Tuning the mean nearest-neighbour distance of RuO2 (rutile) by thickness of a film with (001) faces

The question is which thickness of a film with (001) faces brings the mean nearest-neighbour distance of RuO2 (rutile) to 1.905 Å, within 0.002 Å. It is answered by CHGNet 0.3.0 calculations carried out with the chgnet package. Runs are available at 6.2, 7.7, 9.3 and 10.8 Å and at no intermediate or further settings.

A first run at 10.8 Å results in 1.917 Å.
With the first run at the edge of the range giving too high a value, the search could only move in one direction. 7.7 Å was therefore used next and gave 1.895 Å.
The target falls between the values at 7.7 Å and 10.8 Å. The intermediate setting 9.3 Å gives 1.904 Å.
This is sufficiently close to the target of 1.905 Å, so the search ends after three runs.